**Which of the crystals of space group P3m1 has the wanted longitudinal speed of sound**

Among 13 crystals of space group P3m1, one with a longitudinal speed of sound of 7.89 km/s, within 0.20 km/s, is sought. Calculations with SevenNet-0 in SevenNet 0.13.0 are run one candidate at a time. For each candidate, the known mean atomic mass is shown in the table.

<table>
<tr><th>candidate</th><th>mean atomic mass (u)</th></tr>
<tr><td>Y3Al2InN6</td><td>43.3</td></tr>
<tr><td>PtRhRu2</td><td>125.0</td></tr>
<tr><td>Al2GaSb3</td><td>81.5</td></tr>
<tr><td>Al3P2N</td><td>26.2</td></tr>
<tr><td>AlCoAg</td><td>64.6</td></tr>
<tr><td>Al2Ga3InN6</td><td>38.5</td></tr>
<tr><td>InAg2Au</td><td>131.9</td></tr>
<tr><td>TaSiC2</td><td>58.3</td></tr>
<tr><td>TiCoNiSi6</td><td>37.1</td></tr>
<tr><td>KTiTlF6</td><td>45.0</td></tr>
<tr><td>YAlN2</td><td>36.0</td></tr>
<tr><td>ZnCd3Te2Se2</td><td>102.0</td></tr>
<tr><td>GaInSb2</td><td>107.0</td></tr>
</table>

Earlier results for crystals of space group P3m1 show a trend. Those with a higher mean atomic mass mostly have a lower longitudinal speed of sound. We use this to guide the choice. For YAlN2, the first candidate, the calculated longitudinal speed of sound is 6.26 km/s. The result is below the target. The next choice is Al3P2N, with a lower mean atomic mass of 26.2 u. It gives 7.78 km/s. Al3P2N meets the target with 7.78 km/s. This took two runs.